At what biaxial strain in the (100) plane does the minimum direct gap of AlGa5As3P3 (Pm) reach 1.01 eV, within 0.01 eV? Calculations with PBE in VASP 6.6.1 are used to answer this. Results can be obtained at -2.25, -1.5, -0.75 and 0 % and at no other setting.

Starting at -2.25 %, one obtains 1.04 eV.

At the extreme setting used first, the value was too high. This leaves only the settings on one side to be tried. The run at -1.5 % gives 1.01 eV.

The target of 1.01 eV is met at -1.5 %, with 1.01 eV, after two runs.